At what pressure does the band gap of SrTe (rock salt) come to 1.668 eV, within a tolerance of 0.007 eV? Calculations with PBE in CP2K 2026.2 are used to find out. For this question the available runs cover 0, 0.5, 1 and 2 GPa only.

A first calculation at 0 GPa returns 1.737 eV. Too high at the extreme setting, so the next run moves inward. At 0.5 GPa the result is 1.701 eV. A linear estimate from the last two results puts the target near 0.96 GPa, so the next run is at 1 GPa, the closest setting available, and gives 1.665 eV. The result lies within the allowed deviation from the target, so the search ends after three runs.

Below, the same runs are set out one per row, following the order in which they were made.

```
pressure (GPa)  band gap (eV)
0                       1.737
0.5                     1.701
1                       1.665
```